The question is at which pressure the lattice thermal conductivity at 300 K of SiGe (zinc blende) reaches 106.6 W/(m K), within 0.1 W/(m K). We answer it with PBEsol calculations in GPAW 26.7.0. For this question, the choice is limited to 0, 0.5, 1, 1.5 and 2 GPa, since those are the only settings at which runs are possible.

A first calculation at 0 GPa returns 106.9 W/(m K).

Starting from an extreme setting, the first result was too high. Settings on that side are exhausted by definition, so we move inward to 1 GPa. The result there is 106.0 W/(m K).

The last two runs suggest, by a straight line, a setting of about 0.33 GPa. At 0.5 GPa, the closest available, the result is 106.7 W/(m K).

This is acceptably close to the target of 106.6 W/(m K), so the search is complete.